Calculations with PET-OMat-S in UPET are used to find, among 14 crystals of space group P4_2/mnm, one whose longitudinal speed of sound is 6.23 km/s within 0.20 km/s. Candidates are taken one at a time. Previous calculations give the volume per atom for each of the candidates. These values are set out in the table that follows.

| candidate | volume per atom (Å³) |
|---|---|
| Ta2PtO6 | 12.51 |
| In3Fe | 21.23 |
| MnF2 | 13.81 |
| Ta2PdO6 | 12.41 |
| ZnSe | 24.87 |
| HfNb2O6 | 12.48 |
| SiO2 | 8.05 |
| NiF2 | 11.51 |
| ZnO | 12.98 |
| Tl3Ru | 25.04 |
| TiO2 | 10.70 |
| CaTa2O6 | 12.90 |
| TiNi4As2 | 12.91 |
| Ta2ZnO6 | 11.87 |

In earlier results for crystals of space group P4_2/mnm, a lower longitudinal speed of sound was mostly found where the volume per atom was larger. This relation, limited to crystals of space group P4_2/mnm, is used to select candidates.

1. For TiNi4As2, the first candidate, the longitudinal speed of sound comes out at 5.47 km/s.
2. Too low, so the search moves to a smaller volume per atom. TiO2, at 10.70 Å³, yields 9.29 km/s.
3. The last two results, taken on a straight line, point to a volume per atom of about 12.47 Å³. Of those still untried, HfNb2O6 (12.48 Å³) lies closest, and it gives 7.07 km/s.
4. This is too high, so the next candidate has a larger volume per atom: CaTa2O6, with 12.90 Å³. It gives 6.22 km/s.

This is the crystal sought, as its value is close enough to 6.23 km/s.